## Si9Ge (R3m): adjusting biaxial strain in the (0001) plane to reach a set mean nearest-neighbour distance

Goal: a mean nearest-neighbour distance of 2.3493 Å (within 0.0020 Å) for Si9Ge (R3m), reached by changing the biaxial strain in the (0001) plane. Calculations were done with PBE in VASP. Calculations could be set up at -2.25, -1.5, -0.75 and 0 % and at no other settings.

The search began at 0 %. The result was 2.3704 Å. Because stretching a crystal usually moves its atoms apart and the last result was too high, the next setting followed directly: −1.5 %. Its run gave 2.3539 Å. Drawing a straight line through the last two results put the target near −1.92 %. The closest setting we could use was −2.25 %. It gave 2.3434 Å. Results for −2.25 % and −1.5 %, two neighbouring settings, enclosed the target of 2.3493 Å. Both lay outside the tolerance, so the search stopped without a match. Of the two, −1.5 % was closer with 2.3539 Å, and a linear estimate put the target at about −1.83 %.